**A screen of point defects in crystals that contain germanium for a chosen maximum gap near the Fermi level**

Which of 13 point defects in crystals that contain germanium has a maximum gap near the Fermi level of 0.430 eV, within 0.090 eV? We calculate the maximum gap near the Fermi level one candidate at a time with r2SCAN in VASP.

Earlier calculations give the distance to the site's neighbours of each candidate, listed below.

| candidate | crystal structure | defect | mean distance to neighbours (Å) |
|---|---|---|---|
| TiGeO4 | I4_1/a | V-doped, cell of 24 atoms | 2.081 |
| Mg2Ge | antifluorite | In-doped, cell of 48 atoms | 2.809 |
| GeSiC2 | P-4m2 | B-doped, cell of 32 atoms | 1.966 |
| Li2GePbS4 | I-42m | Si-doped, cell of 32 atoms | 2.133 |
| Ge3N4 | P6_3/m | Sb-doped, cell of 28 atoms | 2.043 |
| CsGeI3 | R3m | 16.7% S | 2.333 |
| SiGe3Sn2N8 | Pm | Al-doped, cell of 28 atoms | 1.848 |
| MgGeN2 | R-3m | In-doped, cell of 28 atoms | 2.253 |
| HfGeSn2O8 | Immm | Al-doped, cell of 24 atoms | 1.957 |
| Si2GeC | I-42d | Sb-doped, cell of 32 atoms | 2.518 |
| Ca3GeO | Pm-3m | Se-doped, cell of 40 atoms | 2.603 |
| In2SiGeO7 | Cm | P-doped, cell of 33 atoms | 2.191 |
| ScTaSiGeO8 | I-4m2 | Nb-doped, cell of 48 atoms | 2.129 |

For point defects in crystals that contain germanium, earlier results suggest a simple guide: a larger distance to the site's neighbours usually comes with a smaller maximum gap near the Fermi level.

1. The search begins with Se-doped Ca3GeO, which gives 0.277 eV.
2. With the result below the target, the next choice is Sb-doped Si2GeC, which has a smaller distance to the site's neighbours of 2.518 Å. Its result is 0.459 eV.

With this result within the tolerance, we have found our crystal after two runs in total.